The task was to find, by calculation with rigid-ion Morse in LAMMPS 22 Jul 2025, the strain along [001] under uniaxial stress at which SiGe3O8 (C2/m) has a volume per atom of 9.10 Å³ within 0.01 Å³. Keep in mind that we can run it at -1, 0, +1 and +2 %, and at no other setting.

At 0 %, the first calculation gave 9.14 Å³. The value so far is too high. Since stretching a crystal usually gives it more volume, the next setting belongs on the side that corrects this, so I tried −1 %, which gives 9.10 Å³. This result is close enough to 9.10 Å³, so no further runs are needed. The search took two runs in total.